The biaxial strain in the (0001) plane at which the volume per atom of Cd2SeS (P3m1) equals 25.7 Å³ within 0.1 Å³ is sought. Calculations are carried out with PBE+D3(BJ) in Quantum ESPRESSO 7.5. Runs are restricted to the settings -3.6, -2.4, -1.2 and 0 %.

At 0 %, a value of 26.7 Å³ is obtained in the first run. Because stretching a crystal usually gives it more volume and the current value is too high, -1.2 % is chosen for the next run. It yields 26.4 Å³.

A straight line through the last two runs reaches the target at about -4.0 %. The nearest available setting, -3.6 %, is used next and gives 25.7 Å³. The search therefore ends, the target of 25.7 Å³ having been reached within the tolerance after three runs.